**Searching crystals of three elements for a target maximum zone-centre phonon frequency without LO shift**

Which of 13 crystals of three elements has a maximum zone-centre phonon frequency without LO shift of 269 cm⁻¹, within 20 cm⁻¹? We calculate the maximum zone-centre phonon frequency without LO shift one candidate at a time with MACE-MPA-0 in MACE 0.3.16. Earlier calculations give the mean nearest-neighbour distance of each candidate, listed below.

```
candidate  structure  mean nearest-neighbour distance (Å)
Mg3CdO4        P-4m2                                 2.02
ZrHf3O8         C222                                 2.07
ScPdSi         P-62m                                 2.63
TaAlCo6        P-6m2                                 2.49
SrMgO4          I422                                 1.83
NbReGe4         C2/m                                 2.72
Ti2Al5Ni          P2                                 2.69
Fe2SiGe       Pmn2_1                                 2.33
LiCoF4      I4_1/amd                                 1.86
LuAlO3          R-3c                                 1.95
Nb4AlGa3        Pmmm                                 2.83
TiAl2Ni       I4/mmm                                 2.62
Zn3HgO4         P3m1                                 2.03
```

For crystals of three elements, earlier results mostly pair a larger mean nearest-neighbour distance with a lower maximum zone-centre phonon frequency without LO shift. Candidates are picked with this in mind. A first run on TaAlCo6 yields 325 cm⁻¹. Above target, so we choose a larger mean nearest-neighbour distance. TiAl2Ni (2.62 Å) gives 333 cm⁻¹. This run on TiAl2Ni went the wrong way, showing that mean nearest-neighbour distance is not the only factor. We continue the search. With the result too high, we turn to Ti2Al5Ni, which has a larger mean nearest-neighbour distance (2.69 Å). Result: 306 cm⁻¹. A straight line through the last two results puts the target at a mean nearest-neighbour distance of about 2.79 Å. Of the candidates left, Nb4AlGa3 comes nearest with 2.83 Å, and it gives 274 cm⁻¹. That matches the target of 269 cm⁻¹, and the search among crystals stops here.